Calculations with PBE in FLEUR were used to determine the biaxial strain in the (001) plane at which Ba2TiSnO6 (P4/mmm) attains a band gap of 1.733 eV, within 0.030 eV. Only the settings 0, +1.5, +3 and +4.5 % are accessible in the present set of runs.

A first calculation at 0 % results in 2.131 eV. +1.5 % was tried next, because the first run, made at the end of the range of settings, gave a value that was too high and left candidates on one side only. It gave 1.929 eV. A straight line through the last two runs reaches the target at about +3.0 %. The nearest available setting, +3 %, gives 1.738 eV. No further settings were tried, as this value falls within the tolerance. The search thus required three runs.